### In2SeS (P3m1): the number of layers required for a prescribed minimum direct gap

Calculations at the revPBE+D3(BJ) level in GPAW 26.7.0 were used to locate the number of layers at which In2SeS (P3m1) attains a minimum direct gap of 1.84 eV, to within 0.05 eV. The geometries were taken from earlier relaxations performed with PBE+D3(BJ). Runs can be carried out only at 1, 2, 3 and 4 layers, with no intermediate settings.

At 2 layers, the initial run returns 1.32 eV. As the value falls short of the target and one run alone gives no indication of direction, we tried 3 layers next and obtained 1.05 eV. The last step went in the wrong direction, so the next run was made on the other side, at 1 layer, giving 1.86 eV. This value is within the tolerance, so the search ends after three runs.